The volume per atom of Au5Sn (R32) should come to 18.968 Å³, within 0.030 Å³. The question is which biaxial strain in the (0001) plane achieves this, and PET-OMat-S calculations in UPET settle it. Runs were possible at a fixed set of values, namely -3, -1.5, 0, +1.5 and +3 %.

We start at 0 %. The result is 18.896 Å³.

So far the value is too low. Physics tells us that stretching a crystal usually gives it more volume. That points the search toward +3 %. The run there gives 19.218 Å³.

The target is caught between 0 % and +3 %. So we run at +1.5 %, inside that range. It yields 19.061 Å³.

The target of 18.968 Å³ sits between two neighbouring settings, 0 % and +1.5 %. Both results stay outside the tolerance. So the search ends without a hit. The closest result belongs to 0 %: 18.896 Å³. A straight line between the two points meets the target at about +0.7 %.